Among 15 crystals of three elements, I looked for one with a Drude plasma energy of 6.935 eV to within 0.200 eV. The calculations were done with r2SCAN in the unnamed plane-wave code, one candidate at a time. We already have the Fermi velocity of each candidate from earlier calculations. I have listed them here:

```
candidate,structure,mean Fermi velocity (×10⁵ m/s)
CuPtMo2,Pmm2,4.1
TaCo2Cu,P4/mmm,4.3
W2SiC,P-6m2,5.1
Mo2SiC,Pmm2,4.0
Ta2CuRu,P4mm,4.2
AgAuSn2,P-3m1,10.5
MgScZn2,Heusler,7.7
TaVGe,P3m1,3.3
Ti2AlC,R3m,4.4
La2SiGe,Amm2,3.1
TaNbN,P3m1,6.3
LaZrN2,R-3m,7.4
TaWMo,P3m1,7.5
Ti2AlW,P4/mmm,4.2
W2SiC,Pmm2,3.5
```

The choice was guided by earlier results for crystals of three elements, where those with a higher Fermi velocity mostly had a higher Drude plasma energy.

1. Starting with TaNbN, the result was 6.008 eV.
2. The result lies below the target. The next candidate was MgScZn2, with a higher Fermi velocity of 7.7 ×10⁵ m/s, and it gave 5.679 eV.
3. Here the rule of thumb failed: MgScZn2 moved the result away from the target. Other things besides the Fermi velocity play a part, and the search went on. Since the result is below the target, I moved to a higher Fermi velocity and took AgAuSn2 (10.5 ×10⁵ m/s), which gave 7.129 eV.

Since that is close enough to 6.935 eV, this crystal is the one the search was meant to find, and the search ends after three runs.